Using PET-MAD-S 1.6 in UPET 0.3.1, we work through 10 crystals of the NiAs type, one at a time, in search of a lattice parameter a of 4.1348 Å within 0.0500 Å. For all candidates, the mean atomic mass is known in advance, as the following table shows.

```
candidate  mean atomic mass (u)
AlSb                       74.4
PdSe                       92.7
SiC                        20.0
PdS                        69.2
AlAs                       51.0
AlN                        20.5
PdTe                      117.0
ZnPt                      130.2
AgAu                      152.4
BiAs                      142.0
```

Among crystals of the NiAs type, a higher mean atomic mass mostly goes with a larger lattice parameter a, according to earlier results. The search uses this to pick the next candidate. We begin with AlN, which gives 2.8228 Å. The result is too low. A higher mean atomic mass points to BiAs, with 142.0 u, and the calculation gives 4.1362 Å. This crystal is the one the search looks for, so it ends here.